# A target minimum direct gap among crystals of space group I4_1/amd

Which of 10 crystals of space group I4_1/amd comes to a minimum direct gap of 6.00 eV, within 0.20 eV, is found by calculating the candidates one after another with HSE06@PBE in GPAW. Before these calculations, each structure was relaxed with another method, r2SCAN.

To guide the choice, the table below gives the mean atomic mass of each candidate, which is known in advance.

```
candidate  mean atomic mass (u)
LiLuO2                     53.5
ZrO2                       41.1
LiAlO2                     16.5
SrAg2O2                    67.1
YSbO4                      45.8
YPO4                       30.6
CsReO4                     63.9
AuF                       108.0
SnO2                       50.2
HfO2                       70.2
```

In earlier results for crystals of space group I4_1/amd, the mean atomic mass and the minimum direct gap have mostly moved in opposite directions, so that a higher mean atomic mass meant a smaller minimum direct gap. The search follows this trend.

First in line is LiAlO2, with a result of 8.37 eV. The result is above the target. Turning to a crystal with a higher mean atomic mass, we pick ZrO2 (41.1 u) and get 6.10 eV. This result is within the tolerance, and so this crystal is the answer to the search.